# Finding the biaxial strain in the (0001) plane that gives Mo2TeS3 (P3m1) the mean nearest-neighbour distance I want

Which biaxial strain in the (0001) plane brings the mean nearest-neighbour distance of Mo2TeS3 (P3m1) to 2.439 Å, within 0.001 Å, can be answered with r2SCAN+D3(BJ) calculations in GPAW 26.7.0, and that is what was done here. Only -4.5, -3, -1.5 and 0 % are available as settings for the runs.

Starting at 0 %, the calculation yields 2.459 Å. Because stretching a crystal usually moves its atoms apart, a result that is too high points toward −1.5 %. Running that setting gives 2.449 Å. From a straight line through the last two runs, the target should be met at around −3.0 %. The closest setting is −3 %, and it gives 2.439 Å. That falls within the tolerance, so no further runs are needed.